**Finding the biaxial strain in the (100) plane that gives CaNiGeH (P4/nmm) a desired in-plane stress**

At which biaxial strain in the (100) plane does the in-plane stress of CaNiGeH (P4/nmm) come to -1.072 GPa, within 0.100 GPa? We settle this by calculations with PET-OMat-S in UPET 0.3.1. Calculations are available only at the following settings: -1, -0.5, +0.5 and +1 %.

A first calculation at +0.5 % yields 0.500 GPa. With the result too high, we can rely on a simple physical fact: more stretching needs more tensile stress. The setting that this suggests next is -1 %, and it gives -1.097 GPa. The result lies within the tolerance of the target value, so no further runs are needed. For reference, an interpolation between the runs gives about -0.977 % for exactly -1.072 GPa.